To find which of 10 crystals that contain palladium has a formation energy of -2.440 eV/atom within 0.070 eV/atom, candidates are calculated singly with PBE+U in VASP.

For each candidate, the mean atomic mass is known in advance:

| candidate | mean atomic mass (u) |
|---|---|
| LiCrPdF6 (P-31c) | 31 |
| Sr3CrPdO6 (C2/c) | 47 |
| GdIn4Pd (P2_1/m) | 120 |
| V2AgPdF11 (P-1) | 35 |
| MnIn2Pd3O8 (P-1) | 52 |
| EuZn2AlPd2 (P6/mmm) | 87 |
| Gd4PdPt15 (P4/mmm) | 183 |
| Tl2FePdF7 (Imma) | 64 |
| LiCoPdF6 (P4_2nm) | 32 |
| GdAlPd2 (Pnma) | 99 |

Among crystals that contain palladium, a higher mean atomic mass has mostly gone with a higher formation energy in earlier results. The search uses this to pick the next candidate.

The first candidate is LiCrPdF6, with a formation energy of -2.546 eV/atom.

Too low, so the search moves to a higher mean atomic mass. V2AgPdF11, with 35 u, gives -2.423 eV/atom.

This crystal meets the target of -2.440 eV/atom, so the search stops here.